## Setting the volume per atom of Ga4In4Se7S (Pm) by adjusting the strain along [010] under uniaxial stress

The question here is at which strain along [010] under uniaxial stress the volume per atom of Ga4In4Se7S (Pm) reaches 26.688 Å³, to within 0.030 Å³. We answer it with PBE+D3(BJ) calculations in VASP. The runs are restricted to -2.4, -1.2, 0, +1.2 and +2.4 %. No other settings can be used.

We start at -2.4 %, which gives 26.172 Å³.

The value so far is too low. Since stretching a crystal usually gives it more volume, the next run moves to 0 %, which gives 26.523 Å³.

On a straight line through the two most recent points, the target would be met at about +1.1 %. The closest available setting, +1.2 %, gives 26.685 Å³.

This meets the target of 26.688 Å³ within the tolerance, so no further runs are needed.